### The volume per atom of TiO2 (P3_221) as a function of strain along [1-100] under uniaxial stress

For TiO2 (P3_221), which strain along [1-100] under uniaxial stress brings the volume per atom to 19.706 Å³, give or take 0.008 Å³? We find out by running r2SCAN in VASP. Keep in mind that the runs are limited to -1.6, -0.8, 0, +0.8 and +1.6 %.

Starting at +0.8 %, we obtain 19.827 Å³. We are too high at the moment. Recall that stretching a crystal usually gives it more volume. Following that, we try 0 % next, which gives 19.789 Å³.

From a linear estimate, the target should lie near -1.75 %. The closest setting available is -1.6 %, giving 19.702 Å³. This lands close enough to 19.706 Å³, and we stop.